Question: at which biaxial strain in its plane does the band gap of BiSbTe2Se (single layer) reach 0.77 eV, within 0.02 eV? Calculations with HSE06 in VASP 6.6.1 answer it. Structures come from an earlier relaxation with PBEsol. Settings are limited to 0, +1, +2 and +4 %.

Starting at +1 % gives 1.09 eV. This is above the target. With a single run the direction is unclear, so +2 % is tried next: 0.97 eV. The linear estimate from the last two runs is about +3.7 %, so the next run is at +4 %, the nearest setting: 0.77 eV. This meets the target of 0.77 eV within tolerance, and no further runs are needed.